We have 11 crystals of space group P6_3/mmc and want one whose formation energy is -2.92 eV/atom, plus or minus 0.10 eV/atom. One candidate at a time, we calculate it with PBE+U in VASP.

For each candidate the mean atomic mass is already available, as listed below.

```json
[
  {"candidate": "Sr3V2WO9", "mean atomic mass (u)": 46},
  {"candidate": "Zn4FeRhO7", "mean atomic mass (u)": 41},
  {"candidate": "Gd3Mg2Tl2", "mean atomic mass (u)": 133},
  {"candidate": "CsK2Ni2F9", "mean atomic mass (u)": 36},
  {"candidate": "GdMg3AsP2", "mean atomic mass (u)": 52},
  {"candidate": "GdAl3C3", "mean atomic mass (u)": 39},
  {"candidate": "Zn4CrAlO7", "mean atomic mass (u)": 35},
  {"candidate": "Rb3CoNi2F9", "mean atomic mass (u)": 40},
  {"candidate": "K3MnZn2F9", "mean atomic mass (u)": 32},
  {"candidate": "Mn4GaFeO7", "mean atomic mass (u)": 35},
  {"candidate": "EuZn5Ga", "mean atomic mass (u)": 78}
]
```

So for crystals of space group P6_3/mmc, the earlier results suggest a rule: when the mean atomic mass is higher, the formation energy is mostly higher too. We use that to pick candidates.

Let's begin with Gd3Mg2Tl2. Its formation energy is -0.15 eV/atom. The result is above the target, so we pick a crystal with a lower mean atomic mass, namely GdMg3AsP2 at 52 u, and get -0.85 eV/atom. We're over the target, so the next candidate should have a lower mean atomic mass. K3MnZn2F9 has 32 u, and it comes out at -2.89 eV/atom. So this crystal is the match, and the search ends after three runs.